## Setting the biaxial strain in the (0001) plane to match a wanted volume per atom for La2O3 (P-3m1)

We want to find the biaxial strain in the (0001) plane at which La2O3 (P-3m1) has a volume per atom of 16.50 Å³, give or take 0.02 Å³. The runs use r2SCAN in VASP 6.6.1. The settings available for a run are -1.6, -0.8, 0, +0.8 and +1.6 %, and nothing in between.

The first run, at 0 %, gives 16.38 Å³.

So far the value is too low, and stretching a crystal usually gives it more volume. That points to +1.6 % as the next setting, and it gives 16.56 Å³.

The last two results, joined by a straight line, point to about +1.07 %. Running at the nearest available setting, +0.8 %, gives 16.47 Å³.

The closest result is 16.47 Å³, from +0.8 %, but it is still outside the tolerance. The target 16.50 Å³ lies between the results for the neighbouring settings +0.8 % and +1.6 %, and a linear estimate places it at about +1.07 %.